Among 10 crystals of space group Cm, I want the one whose formation energy comes to −0.450 eV/atom within 0.060 eV/atom. The formation energy is calculated with PBE+D3 in SIESTA 5.4.2, candidate by candidate. I collect the volume per atom of each candidate from earlier calculations in the table below.

| candidate | volume per atom (Å³) |
|---|---|
| AlGa5Sb6 | 29.9 |
| Cd5Hg3Te8 | 35.1 |
| BiSb3Te3Se3 | 31.1 |
| MgCd2O3 | 15.1 |
| Cd5Pb3Te8 | 35.0 |
| AlGa5N6 | 11.5 |
| Al5SbAs4 | 24.6 |
| MgZn2O3 | 12.2 |
| Bi2IBr | 37.4 |
| Zn3Cd4Te6Se | 31.5 |

I go by a trend from earlier results for crystals of space group Cm: the ones with a larger volume per atom mostly also have a higher formation energy. Run 1 is MgCd2O3, giving −1.692 eV/atom. Too low. I switch to a larger volume per atom, choosing Cd5Hg3Te8 at 35.1 Å³: −0.274 eV/atom. A straight line through the last two results puts the target at a volume per atom of about 32.6 Å³. Of the candidates left, Zn3Cd4Te6Se is nearest (31.5 Å³), and it gives −0.360 eV/atom. Taking the last two results as a straight line, the target lies at a volume per atom near 27.7 Å³, so I calculate AlGa5Sb6 (29.9 Å³) next: −0.154 eV/atom. The result for AlGa5Sb6 moved away from the target, against the rule of thumb, so volume per atom is not all that counts. I carry on. Since the value is too high, I pick Al5SbAs4, whose volume per atom is smaller at 24.6 Å³. Result: −0.418 eV/atom. It matches −0.450 eV/atom within the tolerance, so this is the crystal I wanted.